Calculations with SevenNet-0 in SevenNet, one candidate at a time, are used to find which of 15 crystals of four elements has a bulk modulus of 116 GPa, allowing 6 GPa. What earlier calculations tell us about the volume per atom of the candidates is summarised in this table.

```
candidate            volume per atom (Å³)
CaCuAuSn2 (P-1)                    23.275
PtIrWMo (Pmm2)                     15.393
Ti3Nb2Cr3N8 (Pm)                    9.801
MnInAsSe (R3m)                     27.935
NbSi2BiO8 (I-4m2)                  11.957
La2AlInO6 (R-3)                    12.796
Cs3Mg3Br5Cl4 (P-1)                 31.525
GaIn2Sb2As (P3m1)                  32.051
ZrGe2SnO8 (P2/m)                   11.308
Sr2TiN2Cl2 (I4/mmm)                18.471
ZrGeSn2O8 (Cmm2)                   12.037
LaAl2BiO6 (P-3m1)                  13.450
InNiCuAg (Pmmm)                    15.270
Al3GaCd2S8 (C2)                    23.450
AlGa3SbAs3 (Pm)                    25.121
```

Past results for crystals of four elements suggest that a larger volume per atom mostly comes with a lower bulk modulus. The search leans on that tendency when picking candidates. The calculation begins with Ti3Nb2Cr3N8 and returns 188 GPa. Being too high, the result points towards a larger volume per atom, so InNiCuAg is tried next. Its volume per atom is 15.270 Å³, and it yields 117 GPa. With that, the target of 116 GPa is met within the tolerance, and the search has found its crystal after two runs.